## Setting the formation energy of GaN (P4_2/mnm) by share of Ga replaced by Al

For GaN (P4_2/mnm), we look for the share of Ga replaced by Al that brings the formation energy to -0.8387 eV/atom, to within 0.0500 eV/atom, using r2SCAN calculations in the unnamed plane-wave code. For this, the options are 0, 25, 50, 75 and 100 %, with nothing outside that list.

Run one is at 0 % and comes out at -0.5983 eV/atom.

Run one used an extreme setting, and its value was too high. That leaves settings on one side only, and 25 % comes next, giving -0.8441 eV/atom.

This result is within tolerance, and the search is done.